**Finding a target Young's modulus among crystals that contain lanthanum**

This section records a search among 10 crystals that contain lanthanum for one with a Young's modulus of 144.1 GPa, within 5.0 GPa. Each candidate was calculated in turn with MACE-MPA-0 in MACE 0.3.16.

For each candidate, the volume per atom is already known from earlier calculations. I collect these values in the following table.

```
candidate     structure  volume per atom (Å³)
LaSc2BO6            R32                12.300
La2TiSnO6           R-3                14.756
La2TiFeO6          Amm2                20.808
LaScIn2O6         P-6m2                15.089
La4Zn8AsP3C4       I4mm                18.469
LaYNb2O8             P2                13.437
KLaCr2O6         P4/mmm                11.886
LaScAl2O6        P4/mmm                10.369
La2P             I4/mmm                26.798
LaBi          rock salt                37.183
```

I relied on a trend seen in earlier results for crystals that contain lanthanum: where the volume per atom is larger, the Young's modulus mostly falls.

I started with La2P, which gives 88.4 GPa.

Too low, so I looked for a smaller volume per atom and took La2TiFeO6 (20.808 Å³). The result is 39.0 GPa.

The rule of thumb failed for La2TiFeO6, whose result moved away from the target. The volume per atom is not the only factor, so I went on with the search. Since the result is too low, the next candidate has a smaller volume per atom. I chose LaScAl2O6 (10.369 Å³), which gives 266.4 GPa.

A straight line through the last two results puts the target at a volume per atom of about 15.983 Å³. Of the remaining candidates, LaScIn2O6 comes closest (15.089 Å³), and it gives 48.3 GPa.

A straight line through the last two results puts the target at a volume per atom of about 13.016 Å³. Of the remaining candidates, LaYNb2O8 comes nearest, at 13.437 Å³. It gives 145.8 GPa.

I therefore take this crystal as the answer to the search, after five runs in total.